**GeO2 (rutile): reaching a set band gap by adjusting pressure**

My target is a band gap of 4.07 eV for GeO2 (rutile), with a tolerance of 0.03 eV. I vary the pressure and calculate each setting with HSE06@PBE in GPAW. The crystal structures used here had already been relaxed with PBEsol before I ran these calculations. My runs are restricted to 0, 4, 8 and 12 GPa.

I started at 0 GPa, which gives 3.42 eV.

First run: extreme setting, value too low. Remaining settings lie on one side. Run at 8 GPa gives 3.86 eV.

The linear estimate from the last two runs is about 11.8 GPa. At 12 GPa, the nearest setting I can use, the result is 4.07 eV.

This meets the target within the tolerance, so I concluded the search after three runs.